### Picking a crystal by its formation energy among crystals of space group Imm2

Out of 13 crystals of space group Imm2, we want the one with a formation energy of -0.99 eV/atom, give or take 0.10 eV/atom. Each candidate gets its own PBEsol run in SIESTA. Earlier calculations gave the volume per atom for every candidate. The table lists them.

| candidate | volume per atom (Å³) |
|---|---|
| Co3PtRuSi10 | 13.73 |
| Na5LiS3 | 22.01 |
| NbVP2 | 14.38 |
| ZrHfGa2P4F2 | 18.98 |
| BaSrHf2O6 | 13.95 |
| Si3Ge3Sn4 | 26.87 |
| ScAl2InO6 | 9.79 |
| AlIn2P3 | 23.89 |
| SnPb2TeSe2 | 30.00 |
| NaLi5S3 | 16.94 |
| CdHg2Se2S | 27.71 |
| ReSnTe2S2 | 27.75 |
| Zn2CdHg2S5 | 22.86 |

Here is a useful trend. Among crystals of space group Imm2, when the volume per atom is larger, the formation energy is mostly higher too. Earlier results show this. We follow it. Start with BaSrHf2O6. It comes out at -3.60 eV/atom. The value is too low, so we move to a larger volume per atom. We take SnPb2TeSe2 (30.00 Å³) and get -0.48 eV/atom. From the last two points, a straight line gives a volume per atom of roughly 27.38 Å³. CdHg2Se2S is closest among the rest, at 27.71 Å³. We get -0.38 eV/atom. The result for CdHg2Se2S moved away from the target. That goes against the rule of thumb. So the volume per atom isn't all that counts. We keep going. To lower the result, AlIn2P3 is tried, with a smaller volume per atom of 23.89 Å³. It gives -0.32 eV/atom. The rule of thumb didn't hold for AlIn2P3. Its result is further from the target. The volume per atom alone doesn't decide it. We carry on. Being above the target, this calls for a smaller volume per atom. The next candidate is therefore ZrHfGa2P4F2, whose volume per atom of 18.98 Å³ leads to -1.03 eV/atom. That matches -0.99 eV/atom. This is the one. It took five runs.